**Searching crystals that contain germanium for a target effective electron mass**

Among 12 crystals that contain germanium, one with an effective electron mass of 0.267 mₑ (tolerance 0.010 mₑ) is wanted. Candidates are calculated singly with PBE in VASP. Structures come from an earlier relaxation with PBEsol. For each candidate, the band gap is already known from previous calculations:

| candidate | structure | band gap (eV) |
|---|---|---|
| SiGe5N8 | R-3m | 2.221 |
| Si4GeSn | Imm2 | 0.300 |
| Ge3Sn3N8 | R3 | 0.708 |
| ZrSi4GeN8 | C2/m | 1.462 |
| ZrSiGeO6 | P2 | 4.598 |
| SiGeSn2O8 | P1 | 2.606 |
| HfGe2SnO6 | P4/m | 1.647 |
| Ge2PNO | Cc | 2.175 |
| Ge2CO6 | C222 | 3.484 |
| Li2HgGeO4 | C222_1 | 1.608 |
| HfGeSn2O8 | Immm | 1.508 |
| GeSeS | C2 | 1.717 |

In earlier results for crystals that contain germanium, the effective electron mass is mostly larger where the band gap is larger. The search relies on this within these crystals. Starting with SiGe5N8, we obtain an effective electron mass of 0.404 mₑ. Since the value is too high, we choose HfGeSn2O8, whose band gap is smaller at 1.508 eV. The result is 0.263 mₑ. This is the crystal the search was looking for.